## Setting the density of InTe (I4/mcm) by varying the share of In replaced by Ga

We look for the share of In replaced by Ga that brings the density of InTe (I4/mcm) to 5.78 g/cm³, allowing a tolerance of 0.01 g/cm³. The calculations use PBE in VASP 6.6.1. Calculations are available only at 0, 25, 50, 75 and 100 %, so the answer has to be one of these settings.

The first run, at 50 %, gives 5.85 g/cm³. Too high so far. Since one run alone does not show which way to go, a second one follows at 0 %, yielding 5.98 g/cm³. Drawing a straight line through the last two results, we expect the target near 77 %. We therefore run at 75 %, the closest available setting, and obtain 5.79 g/cm³. Since this is within the tolerance of the target value, the search is complete after three runs.